# A search among crystals of space group R3m for a given minimum optical phonon frequency

Which of 12 crystals of space group R3m has a minimum optical phonon frequency of 29 cm⁻¹, within 5 cm⁻¹? To find out, we calculate the minimum optical phonon frequency for one candidate after another with PBEsol in VASP 6.6.1.

The following table lists the mean atomic mass of all candidates, which is already available.

| candidate | mean atomic mass (u) |
|---|---|
| Cd4HgS5 | 81.05 |
| ZnSiSb2 | 84.25 |
| ZnAl3GaCdO8 | 32.60 |
| PbZrO3 | 69.28 |
| TaWCN | 97.70 |
| In4Sb2AsP | 101.09 |
| CsLiTaNbO6 | 50.97 |
| Al2Ga2SbAs3 | 67.49 |
| MgGeN2 | 31.24 |
| Al5SbAs4 | 55.64 |
| CuSiPS | 38.67 |
| Mg3CdSe3S | 56.79 |

Among crystals of space group R3m, a higher mean atomic mass has mostly gone together with a lower minimum optical phonon frequency in earlier results. We use this to choose the next candidate. The first candidate is Al5SbAs4, and its minimum optical phonon frequency comes out as 42 cm⁻¹. The target lies below this value. The next crystal should have a higher mean atomic mass, and Al2Ga2SbAs3, at 67.49 u, is chosen. Its result is 42 cm⁻¹. That is too high, so a crystal with a higher mean atomic mass is next: PbZrO3, whose mean atomic mass is 69.28 u. It gives 83 cm⁻¹. With PbZrO3 the value moved the wrong way, so factors other than the mean atomic mass must play a part. The search goes on. Because the result is too high, we choose TaWCN next, whose mean atomic mass of 97.70 u is higher. Its value is 126 cm⁻¹. Contrary to the rule of thumb, TaWCN takes us further from the target, which shows that the mean atomic mass alone does not decide the outcome. We carry on from here. Because the result is too high, we choose In4Sb2AsP next, whose mean atomic mass of 101.09 u is higher. Its value is 27 cm⁻¹. With this result the search is complete, as this crystal is the one we set out to find.